In this example, the question is at which biaxial strain in the (001) plane the mean nearest-neighbour distance of TiCu2Au (P4/mmm) reaches 2.614 Å, within 0.001 Å. To answer it, we run calculations with PBEsol in VASP. Keep in mind that runs can only be done at the following settings: -3, -2, -1 and 0 %.

The first calculation, at 0 %, gives 2.630 Å. So far the value is too high. Since stretching a crystal usually moves its atoms apart, the next setting should lie on the side this points to, so we try -2 %. It gives 2.617 Å. That moved toward the target but fell short. The next run is at -3 %, further along, and gives 2.614 Å. We are now within the tolerance, which ends the search after three runs.